Si3GeO8 (Pmmm): pressure required for a target band gap

Calculations with LDA in SIESTA serve to find the pressure at which the band gap of Si3GeO8 (Pmmm) equals 3.976 eV within 0.050 eV. Runs could be performed at 0, 5, 10 and 15 GPa and at no other settings.

The first run, at 0 GPa, gives 3.865 eV. The value from the first run, made at an extreme setting, lies below the target. With the search thus confined to one side, 5 GPa follows and gives 4.100 eV. The target of 3.976 eV lies between the results for the neighbouring settings 0 GPa and 5 GPa, yet neither comes within the tolerance. The closer is 0 GPa, with 3.865 eV, and a straight line between the two results reaches the target at about 2.4 GPa.